## Search for the biaxial strain in the (001) plane that yields a target volume per atom in PbO (P4/nmm)

For PbO (P4/nmm), the biaxial strain in the (001) plane yielding a volume per atom of 20.06 Å³ to within 0.01 Å³ is sought. PBE+D3(BJ) calculations with GPAW 26.7.0 are used for this purpose. Runs could be performed at -1.5, -1, -0.5 and 0 % only.

The search is started at 0 %, where 20.12 Å³ is obtained. -0.5 % was tried next, because the value so far was too high and stretching a crystal usually gives it more volume. It gave 20.05 Å³. The target of 20.06 Å³ is thus met at -0.5 %, with 20.05 Å³, after two runs. By interpolating between the calculated points, a value of precisely 20.06 Å³ is expected near -0.429 %.